The question here is which of 11 crystals that contain germanium has a mean nearest-neighbour distance of 2.64 Å, within 0.03 Å. The mean nearest-neighbour distance is calculated one candidate at a time with MACE-MPA-0 in MACE 0.3.16.

To guide the choice, the table below gives the known mean atomic mass of every candidate.

```
candidate    structure  mean atomic mass (u)
Ta3WSi4Ge4          Cm                  94.1
SiGeO4            P312                  27.5
Ni6Pt2Si3Ge       P3m1                  74.9
Pt5IrSiGe2          Pm                 149.0
Zr2GeO6          P-3m1                  39.0
HfCo6Si2Ge4      P-6m2                  67.6
SiGe5N8           R-3m                  35.9
Ge2Sn2TeO         P4mm                  87.7
SiGe5Sn2           R3m                  78.6
Ge3SnS4           Pmmm                  58.1
TaW2Si5Ge           Cm                  84.6
```

The choice of candidates is guided by earlier results for crystals that contain germanium, in which a higher mean atomic mass mostly came with a larger mean nearest-neighbour distance.

The search begins with HfCo6Si2Ge4. Its calculated mean nearest-neighbour distance is 2.40 Å.

This is too low, so a crystal with a higher mean atomic mass is next: Ge2Sn2TeO, whose mean atomic mass is 87.7 u. It gives 2.76 Å.

From a linear estimate through the last two results, the target lies near a mean atomic mass of 81.0 u. The closest remaining candidate is SiGe5Sn2, at 78.6 u, which gives 2.52 Å.

A straight line through the last two results places the target at a mean atomic mass of about 83.2 u. The closest remaining candidate is TaW2Si5Ge (84.6 u), which gives 2.63 Å.

TaW2Si5Ge meets the target with 2.63 Å.